Films with (11-20) faces: matching a target electron affinity

Target: an electron affinity of 3.26 eV, within 0.03 eV. The candidates are 12 films with (11-20) faces. Their electron affinity is calculated one by one with PBE in VASP. Before these calculations, the structures had been relaxed with PBEsol.

Earlier calculations supply the band gap. The table gives it for every candidate.

```
candidate          crystal structure             film  band gap (eV)
AlBP2(11-20)                    P3m1           13.9 Å           0.43
ScGaN2(11-20)                    R3m            9.9 Å           1.67
MgZn2O3(11-20)                  P3m1            9.7 Å           1.64
LiTaO3(11-20)                    R3c           10.3 Å           3.53
Ge2SnTe2Se(11-20)               P3m1            8.3 Å           0.61
AlInSbAs(11-20)                  R3m            6.5 Å           0.23
Al2O3(11-20)                    R-3c            4.8 Å           2.99
MgZnPI(11-20)                   P3m1            8.5 Å           1.64
Ge2Sn(11-20)                    P3m1  4.2 Å, H-capped           1.61
CdPbSeS(11-20)                   R3m            8.2 Å           1.29
Cd2TeSe(11-20)                   R3m            4.5 Å           1.95
Si2Ge(11-20)                    P3m1  7.8 Å, H-capped           1.23
```

Earlier results for films with (11-20) faces show a trend. Those with a larger band gap mostly have a smaller electron affinity. This guides the choice. The rule applies only to films with (11-20) faces.

A first calculation for MgZnPI(11-20) gives 3.91 eV.

Too high. The next pick is Al2O3(11-20), whose band gap is larger, at 2.99 eV. The result is 3.69 eV.

The result is too high. Next comes LiTaO3(11-20), with a larger band gap of 3.53 eV. Its value is 3.26 eV.

That is the crystal looked for. No further candidates are needed.